The aim here is to find which of 12 crystals of space group P3m1 has a minimum optical phonon frequency of 60 cm⁻¹ within 3 cm⁻¹, calculating the minimum optical phonon frequency with PET-OMAD-S in UPET for one candidate at a time.

The following table gathers the bulk modulus of the candidates, taken from earlier calculations.

```
candidate    bulk modulus (GPa)
Nb2MoCN2                    277
Ge7C                         75
MgCd2S3                      58
MgZn2O3                     134
NbSi4C5                     205
InCuAg2                      99
Ga2In4Sb5As                  44
YInN2                       118
AlCuAg                      111
Be3Cd3Se2S4                  65
Ti3Nb3Al2C4                 169
Mg2Hg2SeS3                   54
```

Since earlier results for crystals of space group P3m1 mostly pair a higher bulk modulus with a higher minimum optical phonon frequency, candidates were chosen with this in mind. AlCuAg is taken first, and its minimum optical phonon frequency comes to 107 cm⁻¹. The value is too high, which points to a crystal with a lower bulk modulus, and Ga2In4Sb5As, whose bulk modulus is 44 GPa, yields 23 cm⁻¹. A straight line through the last two results puts the target at a bulk modulus of about 74 GPa. Of the candidates left, Ge7C comes nearest, at 75 GPa, and it gives 47 cm⁻¹. From a straight line through the last two results, the target should lie at a bulk modulus of about 92 GPa. Among the remaining crystals, InCuAg2, at 99 GPa, is closest and gives 54 cm⁻¹. Taken together, the results so far and the rule guiding the search place the sought crystal at a bulk modulus between 99 GPa and 111 GPa. None of the untried candidates falls in that interval, so the search ends here without a match. The nearest result was that of InCuAg2, at 54 cm⁻¹.